To find which of 8 oxygen vacancies reached a defect formation energy of 5.32 eV, within 0.20 eV, candidates were calculated singly with PBEsol in GPAW.

The outward shift of the neighbours of the candidates had been calculated before, and the values appear in the table below.

| candidate | crystal structure | defect | mean outward shift of neighbours (Å) |
|---|---|---|---|
| ZnAl4CdO8 | Cm | O vacancy (site 8 of 8), cell of 27 atoms | -0.10 |
| ZrHf2GeO8 | I-42m | O vacancy (3-fold site), cell of 23 atoms | -0.04 |
| SiGeSnO6 | P1 | O vacancy (site 1 of 6), cell of 26 atoms | -0.19 |
| Ge3SnO8 | Cmmm | O vacancy (site 2 of 3), cell of 23 atoms | -0.08 |
| SiO2 | P1 | O vacancy (site 6 of 8), cell of 23 atoms | -0.19 |
| ZrTiO4 | Pmc2_1 | O vacancy (next to 2 Zr), cell of 23 atoms | -0.12 |
| NaScO2 | R-3m | O vacancy, cell of 27 atoms | 0.05 |
| CaSeO4 | I4_1/a | O vacancy, cell of 23 atoms | -0.11 |

Earlier results for oxygen vacancies showed that those with a larger outward shift of the neighbours mostly had a higher defect formation energy, and this guided the choice.

The search began with the O vacancy in ZnAl4CdO8, which gave 2.65 eV. That was too low, so the next candidate had a larger outward shift of the neighbours: the O vacancy in NaScO2, with 0.05 Å. It gave 6.76 eV. Too high, and the search moved to a smaller outward shift of the neighbours, choosing the O vacancy in ZrHf2GeO8 (-0.04 Å), which gave 6.23 eV. That was too high, so the next candidate had a smaller outward shift of the neighbours: the O vacancy in Ge3SnO8, with -0.08 Å. It gave 4.18 eV. That was where the search stopped. Both the earlier results and the guiding rule pointed to an outward shift of the neighbours between -0.08 Å and -0.04 Å, but none of the remaining candidates sat in that window. The O vacancy in ZrHf2GeO8 had come closest, at 6.23 eV.